The question is which biaxial strain in the (0001) plane brings the density of TaSe2 (CdI2 type) to 8.92 g/cm³, within 0.02 g/cm³. Each run uses PBE+D3(BJ) in VASP. Only the settings -3, -2, -1 and 0 % are available for runs.

The first run, at -1 %, gives 9.06 g/cm³. Because stretching a crystal usually lowers its density, a value that is too high points to 0 %. That setting gives 8.93 g/cm³. This is within tolerance of the target, 8.92 g/cm³, and the search ends after two runs.